## Potassium vacancies: a search by defect formation energy

Among 9 potassium vacancies, which one has a defect formation energy of 3.947 eV, within 0.100 eV? I find out with PBEsol calculations in VASP, one crystal at a time.

From earlier calculations I already know the outward shift of the neighbours of every candidate:

| candidate | crystal structure | defect | mean outward shift of neighbours (Å) |
|---|---|---|---|
| KHg2 | Imma | K vacancy, cell of 23 atoms | -0.042 |
| KCl | rock salt | K vacancy, cell of 31 atoms | 0.110 |
| KYSO | Pmm2 | K vacancy, cell of 31 atoms | 0.001 |
| KNi2Se2 | I4/mmm | K vacancy, cell of 24 atoms | -0.015 |
| KHgAs | P6_3/mmc | K vacancy, cell of 23 atoms | -0.015 |
| KGa3 | I-4m2 | K vacancy (16-fold site), cell of 23 atoms | -0.072 |
| K4Br2O | I4/mmm | K vacancy (14-fold site), cell of 34 atoms | 0.109 |
| KCSN | Pbcm | K vacancy, cell of 31 atoms | 0.235 |
| KH | rock salt | K vacancy, cell of 31 atoms | 0.192 |

Among potassium vacancies, earlier results show that a larger outward shift of the neighbours mostly comes with a higher defect formation energy. So I use the outward shift of the neighbours to decide which candidate to try.

1. I start with the K vacancy in KHg2. The calculation gives 1.286 eV.
2. This is too low, so I take a crystal with a larger outward shift of the neighbours next: the K vacancy in KH, whose outward shift of the neighbours is 0.192 Å. It gives 3.128 eV.
3. The result is below the target. I therefore choose the K vacancy in KCSN, with a larger outward shift of the neighbours of 0.235 Å, and get 3.926 eV.

With this result I have found the crystal I was looking for.